# Which biaxial strain in the (100) plane gives NbWS4 (Cm) the volume per atom I want

Goal: a volume per atom of 17.4 Å³ for NbWS4 (Cm), within 0.1 Å³, by adjusting the biaxial strain in the (100) plane. Calculations: PBE+D3(BJ), VASP. I have -2.4, -1.2, 0, +1.2 and +2.4 % to choose from when setting up runs, and nothing in between.

The first run, at 0 %, gives 17.8 Å³. The result so far is too high. Since stretching a crystal usually gives it more volume, I moved to -1.2 %, which gives 17.4 Å³. This meets the target of 17.4 Å³ within the tolerance, and I stopped after two runs.